The question here is what pressure brings the minimum direct gap of LiZnP (half-Heusler) to 2.670 eV, to within 0.040 eV. Calculations with rSCAN in GPAW 26.7.0 answer it. Calculations were possible at 0, 3, 6, 9 and 12 GPa, and at no other settings.

At 6 GPa the result is 2.592 eV.

The value is below the target, but one run says nothing about the slope. A second run at 9 GPa gives 2.777 eV.

No setting hits the target. 6 GPa and 9 GPa are neighbours and their results bracket 2.670 eV, yet both fall outside the tolerance. Best of the two is 6 GPa at 2.592 eV. Interpolating linearly, the target would be reached near 7.3 GPa.